The question addressed was which of 14 crystals of two elements attains an onset of strong absorption of 1.8 eV, within 0.2 eV. The onset of strong absorption was calculated successively for single candidates, using r2SCAN with VASP 6.6.1. The table below gives the minimum direct gap of each candidate, as obtained in earlier calculations.

```
candidate    structure  minimum direct gap (eV)
MgSe       zinc blende                     3.34
SiN2              Pa-3                     6.35
In2Te3          I4_1md                     1.67
TiSe2             Pbcn                     0.29
AlAs          wurtzite                     2.29
CdS          rock salt                     2.31
BeS           P4_2/mnm                     4.39
SiC        zinc blende                     5.06
CaF2          fluorite                     8.24
BaO          NiAs type                     2.92
BAs        zinc blende                     3.44
PbSe2             Pbcn                     0.48
In3Fe         P4_2/mnm                     0.59
AlN           wurtzite                     4.93
```

Among crystals of two elements, a larger minimum direct gap has mostly been found together with a higher onset of strong absorption in earlier results. The choice of the next candidate is guided by this.

The calculations began with SiC, whose onset of strong absorption came out as 5.2 eV. The value exceeds the target. Accordingly, AlAs, whose minimum direct gap is smaller at 2.29 eV, was calculated next and yielded 3.3 eV. A result above the target was obtained, so In3Fe was selected, having a smaller minimum direct gap of 0.59 eV. The calculation gave 0.7 eV. A linear estimate from the last two results placed the target at a minimum direct gap of about 1.31 eV. The nearest candidate left was In2Te3 (1.67 eV), which gave 2.5 eV. The search was stopped after four runs. As follows from the results collected and the rule applied, the wanted crystal should have a minimum direct gap between 0.59 eV and 1.67 eV. No candidate in this interval remains to be tried. Of the values obtained, 2.5 eV for In2Te3 came closest to 1.8 eV.